# Crystals that contain aluminium: screening for a target formation energy

Which of 12 crystals that contain aluminium has a formation energy of -0.8546 eV/atom, within 0.0300 eV/atom? We calculate the formation energy one candidate at a time with PET-OMat-S+D3(BJ) in UPET.

Earlier calculations provide the volume per atom of each candidate, listed below.

```
candidate       structure  volume per atom (Å³)
AlIn5N6             P-6m2                18.885
AlGa3Ag4Te4Se4         C2                27.299
Al4TeSe2S            P3m1                25.129
Al2Ga2InN5             Cm                11.788
AlGa2AsP2              Cm                21.035
AlInAsP               R3m                24.067
AlGa4InP6              R3                21.029
Al2B3PN4             Imm2                 8.673
Al2GaP3                Cm                20.230
AlGaIn3As5             Cm                26.119
Zn2Al2S5            P-3m1                17.097
ScAlInN3             C2/m                10.688
```

The search relies on earlier results for crystals that contain aluminium, in which a larger volume per atom mostly comes with a higher formation energy. Our first calculation, for AlIn5N6, yields a formation energy of 0.3380 eV/atom. We are above the target and move to a smaller volume per atom: Al2B3PN4, at 8.673 Å³, yields -0.8862 eV/atom. The linear estimate through the last two points is a volume per atom of 8.937 Å³. The nearest candidate still open is ScAlInN3, with 10.688 Å³. The result is -1.0353 eV/atom. The result for ScAlInN3 moves away from the target, against the rule of thumb, so volume per atom does not decide everything. We continue the search. To bring the value up, we take Al2Ga2InN5, a crystal with a larger volume per atom of 11.788 Å³. The result is -0.8390 eV/atom. This crystal is the one the search looks for, so it ends here.